Finding the biaxial strain in the (010) plane that gives FeHO2 (Pnma) a desired volume per atom

To find out which biaxial strain in the (010) plane gives FeHO2 (Pnma) a volume per atom of 8.91 Å³, within 0.02 Å³, we carry out a series of PBE calculations in VASP 6.6.1. Calculations are available only at the following settings: 0, +1, +2 and +3 %.

Starting at +2 %, the result is 9.06 Å³. With the result too high, we can rely on a simple physical fact: stretching a crystal usually gives it more volume. The setting that this suggests next is +1 %, and it gives 8.92 Å³. This is close enough to 8.91 Å³ to end the search, which took two runs in total.